PET-OMat-S calculations in UPET are used to find at which strain along the line at right angles to a shortest lattice vector under uniaxial stress the mean nearest-neighbour distance of TaWSe2S2 (single layer) equals 2.4819 Å, within 0.0006 Å. The accessible settings are limited to -1.6, -0.8, 0, +0.8 and +1.6 %, and no intermediate values can be run.

At 0 %, the first run gives 2.4792 Å. At this stage the value is too low. Given that stretching a crystal usually moves its atoms apart, +0.8 % is the setting to try next, and it gives 2.4822 Å.

With 2.4822 Å, the run at +0.8 % meets the target. In total, two runs were made. Between the runs, interpolation puts the point of exactly 2.4819 Å at about +0.720 %.